The question is this. At what share of Al replaced by Ga does the density of LiAlO2 (R-3m) reach 4.468 g/cm³, within 0.080 g/cm³? We answer it with PBE calculations in the unnamed code. We can only run the calculations at 0, 33.3, 66.7 and 100 %.

A first calculation at 33.3 % gives 3.881 g/cm³. The result lies below the target, and one run gives no direction. So we also run at 0 %, which gives 3.309 g/cm³. Fit a straight line to the last two points. It meets the target at about 67 %. So the next run is at 66.7 %, the nearest setting, and gives 4.417 g/cm³. The target is met, so the search finishes.